Target: a minimum direct gap of 2.70 eV ± 0.01 eV for MgAlInO4 (R3m). Setting varied: strain along [0001] under uniaxial stress. Method: LDA in SIESTA 5.4.2. All calculations used structures relaxed beforehand with PBEsol. Runs are available only at -2.4, -1.2, 0, +1.2 and +2.4 %.

We begin at 0 % and obtain 2.77 eV.

The result is above the target. To learn the direction, a run at +2.4 % follows, which gives 2.70 eV.

The result matches the target of 2.70 eV within the tolerance, so the search stops after two runs.